Searching among crystals of space group P31m for a given density

The problem is to find which of 11 crystals of space group P31m has a density of 2.441 g/cm³, within 0.100 g/cm³. The density is calculated with PBE in VASP 6.6.1, for one candidate at a time. The known values of the mean atomic mass for the candidates are given in the following table.

| candidate | mean atomic mass (u) |
|---|---|
| AlB2P3 | 23.59 |
| SbP3 | 53.67 |
| ScZr2F3 | 47.40 |
| Be3Se2O | 33.50 |
| Zn2BeSe3 | 62.78 |
| Zn3S4 | 46.34 |
| Li3F | 9.95 |
| Al5BP6 | 27.63 |
| Al3BiO3 | 48.27 |
| Al2Pt | 83.01 |
| Mg5ZnS6 | 31.61 |

For crystals of space group P31m, earlier results indicate that the density is mostly higher where the mean atomic mass is higher. The choice of candidate is guided accordingly.

The first candidate is Mg5ZnS6. Its density comes out as 2.329 g/cm³. The value lies below the target, which points to a crystal with a higher mean atomic mass. For Be3Se2O, with 33.50 u, the result is 2.454 g/cm³. This meets the requirement, and the search is complete after two runs.